**Target band gap in crystals that contain zinc**

The question is which of 10 crystals that contain zinc has a band gap of 0.430 eV, within 0.070 eV. The band gap is calculated with PBE in GPAW, one candidate after the other. The crystal structures were relaxed with LDA before these calculations. The mean atomic mass is already known for each candidate:

```
candidate	mean atomic mass (u)
Mg5Zn3Te2Se6 (P1)	65.42
Zn3Be3FeCo (P-4m2)	42.24
ZrZnIr4 (F-43m)	154.25
Sc2TiZnO6 (R3)	29.92
ZnPbTeSe (P3m1)	119.79
ZnAu (R-3m)	131.18
Zn3BeCd4Te8 (Pm)	104.72
Cs2Zn2Sb2SeS5 (Cm)	73.28
K2Zn3TeN2 (P6/mmm)	53.74
Mg2Zn3O5 (Cm)	32.47
```

The choice follows a trend seen in earlier results for crystals that contain zinc. When the mean atomic mass is higher, the band gap is mostly smaller. The first candidate is ZrZnIr4. Its band gap comes out as 0.000 eV. Below the target, so we move to a lower mean atomic mass. ZnAu has 131.18 u and gives 0.000 eV. Too low. We pick a candidate with a lower mean atomic mass, ZnPbTeSe (119.79 u). The result is 0.401 eV. This crystal meets the target of 0.430 eV. The search ends here.